## A crystal with a set effective electron mass, chosen from crystals that contain yttrium

The task is to find, among 12 crystals that contain yttrium, a crystal whose effective electron mass lies within 0.070 mₑ of 0.328 mₑ. Candidates are calculated one after the other with PBEsol in CP2K. All structures used here had first been relaxed with PBE. For each candidate, the band gap is already known from earlier calculations and is given below.

| candidate | structure | band gap (eV) |
|---|---|---|
| YSc2InN4 | R3m | 0.7 |
| LaYSc2O6 | R32 | 3.9 |
| Y2Sc3GaN6 | Cm | 0.4 |
| YScSi2O7 | C2 | 4.5 |
| LaYAl2O6 | P4/mmm | 2.9 |
| LaYAl2O6 | I-42m | 3.5 |
| Y2SO2 | P-3m1 | 2.8 |
| YTlSeO | Pmm2 | 0.4 |
| YTaNbAlO8 | P2 | 3.4 |
| YAlN2 | C2/m | 1.9 |
| YAl3B2N6 | P3m1 | 2.2 |
| YSc2GaN4 | R3m | 0.5 |

In earlier results for crystals that contain yttrium, a larger effective electron mass is mostly found together with a larger band gap. This helps in picking the next candidate.

1. The search starts with YSc2InN4, which gives an effective electron mass of 0.401 mₑ.
2. The result is too high. Turning to a smaller band gap, the next candidate is YSc2GaN4 (0.5 eV), which gives 0.320 mₑ.

This crystal is the one that was looked for, and the search ends after two runs.